Here it is shown how the strain along [1-100] under uniaxial stress can be found at which the mean nearest-neighbour distance of GaSe (P-6m2) equals 2.4583 Å to within 0.0008 Å. Each run is a calculation with rev-vdW-DF2 in VASP. For this question, the settings at which runs can be carried out are -3.6, -2.4, -1.2 and 0 %, and no others.

The first run is made at 0 %, and a value of 2.4687 Å is obtained.

The result obtained so far is too high. This can be corrected by using the fact that stretching a crystal usually moves its atoms apart. On that basis -1.2 % is chosen, giving 2.4629 Å.

If a straight line is drawn through the last two results, the target is reached at about -2.2 %. The run is made at the nearest available setting, -2.4 %, and gives 2.4582 Å.

The target is therefore met within the tolerance, and the search ends here after three runs.

The table below summarises the runs described above, listed in the order in which they were performed.

| strain (%) | mean nearest-neighbour distance (Å) |
|---|---|
| 0 | 2.4687 |
| -1.2 | 2.4629 |
| -2.4 | 2.4582 |